The target is a volume per atom of 26.04 Å³ ± 0.06 Å³ for NaSb (P4/mmm). The biaxial strain in the (001) plane is varied, and each setting is evaluated with PBEsol in VASP. The runs are restricted to the settings -1, 0, +1 and +2 %.

An initial calculation at 0 % resulted in 25.19 Å³.

Because stretching a crystal usually gives it more volume, a result that is too low indicates on which side the next setting lies. +2 % was therefore run, giving 26.02 Å³.

This lies within the tolerance, and the search was completed.